# A survey of crystals that contain tellurium for a chosen band gap

The question here is which of 14 crystals that contain tellurium has a band gap of 1.564 eV, within 0.100 eV, with the band gap calculated for one candidate at a time at the HSE06 level in the unnamed code. All crystals were first relaxed at the r2SCAN level, and these structures were then used throughout.

The table below gives the mean atomic mass of each candidate, which is known beforehand.

```json
[
  {"candidate": "Mg5Hg2Te6Se (Imm2)", "mean atomic mass (u)": 97.66},
  {"candidate": "ZnCd4Te3Se2 (R3m)", "mean atomic mass (u)": 105.58},
  {"candidate": "HfSnTe4 (Imma)", "mean atomic mass (u)": 134.60},
  {"candidate": "Y5AuTe4 (I4/m)", "mean atomic mass (u)": 115.19},
  {"candidate": "HgPbTeSe (Pmm2)", "mean atomic mass (u)": 153.59},
  {"candidate": "InCuTe2 (R3m)", "mean atomic mass (u)": 108.39},
  {"candidate": "Zn3Te2S (P3m1)", "mean atomic mass (u)": 80.57},
  {"candidate": "Sc2GeTe2Se2 (Imm2)", "mean atomic mass (u)": 82.24},
  {"candidate": "MgTe (NiAs type)", "mean atomic mass (u)": 75.95},
  {"candidate": "HgPbTe2 (P-4m2)", "mean atomic mass (u)": 165.75},
  {"candidate": "ZnCd5Te6 (P31m)", "mean atomic mass (u)": 116.09},
  {"candidate": "Ga3InTe2S4 (Cm)", "mean atomic mass (u)": 70.74},
  {"candidate": "Sr2NiTeO6 (C2/m)", "mean atomic mass (u)": 45.75},
  {"candidate": "Zn4TeSe2S (Pmm2)", "mean atomic mass (u)": 72.39}
]
```

Earlier results for crystals that contain tellurium point to a common trend: where the mean atomic mass is higher, the band gap is mostly smaller. This relation guided the choice of candidates.

1. The search starts with HfSnTe4, for which the calculation gives 0.000 eV.
2. Because the last value is too low, Sc2GeTe2Se2 is chosen next for its lower mean atomic mass of 82.24 u, yielding 0.978 eV.
3. Drawing a straight line through the two most recent results places the target at a mean atomic mass of roughly 50.87 u, which leads to Sr2NiTeO6 (45.75 u) and a result of 3.872 eV.
4. The linear estimate points to a mean atomic mass of about 74.85 u, and among the crystals still available MgTe, at 75.95 u, lies closest. It gives 1.506 eV.

This crystal is therefore the one that was sought, and the search ended there.